We look for the pressure at which the band gap of BN (R3m) reaches 3.83 eV within 0.01 eV, and answer this with LDA calculations in GPAW. Only the settings 0, 1.5, 3 and 4.5 GPa are open to calculation.

We start at 0 GPa and obtain 3.94 eV. A first result above the target at the outermost setting leaves only one direction open. The search therefore turns to 1.5 GPa and finds 3.83 eV. This is close enough to the target of 3.83 eV, which ends the search after two runs.